**Finding the pressure that gives Ba2CdGeO5 (Pmm2) a chosen lattice parameter a**

We want the lattice parameter a of Ba2CdGeO5 (Pmm2) to come to 4.0323 Å, within 0.0030 Å, and ask which pressure achieves this. The answer comes from r2SCAN calculations in VASP. Only the settings 0, 3, 6 and 12 GPa are open to calculation, and no values in between can be tried.

The first run, at 12 GPa, gives 4.0077 Å.

So far the value is too low. Physics gives a clear hint here: pressure usually shortens the lattice parameters. Following that hint, we move to 6 GPa and obtain 4.0336 Å.

This result lies within the tolerance, which completes the search.

For exactly 4.0323 Å, interpolation between the runs suggests a setting of about 6.30 GPa.